### Which of the films that contain phosphorus has the wanted ionisation energy

Among 13 films that contain phosphorus, we look for one with an ionisation energy of 5.37 eV ± 0.08 eV. Candidates are calculated one by one with PBEsol in GPAW 26.7.0.

Each candidate's mean nearest-neighbour distance, as found in earlier calculations, is given in the table.

```
candidate        crystal structure                     film  mean nearest-neighbour distance (Å)
In2AsP(110)                  I-42d                    4.2 Å                                 2.52
InP(110)               zinc blende                   10.4 Å                                 2.52
AlIn4As2P3(010)                 Cm                    8.3 Å                                 2.48
Sr3P4(010)                    Fdd2                    8.6 Å                                 2.57
AlIn2Sb2P(010)                  Cm                    8.8 Å                                 2.52
Al3AsP2(11-20)                P3m1                    3.9 Å                                 2.32
Al2AsP(010)                 Pmc2_1                    6.8 Å                                 2.38
Al2PN(11-20)                  P3m1                    3.5 Å                                 1.92
Al5As2P3(110)                    –  10 Å, As at the surface                                 2.36
GeSnPCl(11-20)                 R3m                    7.8 Å                                 2.51
BPS4(100)                      I-4                    7.9 Å                                 1.94
In2PN(11-20)                  P3m1                    7.6 Å                                 2.20
NaZnP(100)                  P4/nmm                   10.0 Å                                 2.58
```

Guide: among films that contain phosphorus, earlier results link a larger mean nearest-neighbour distance with a lower ionisation energy in most cases.

Starting with AlIn4As2P3(010), the calculation gives 5.24 eV. Too low, so next a crystal with a smaller mean nearest-neighbour distance: Al2AsP(010), at 2.38 Å. It gives 5.36 eV. The search is over: this is the crystal sought. Total: two runs.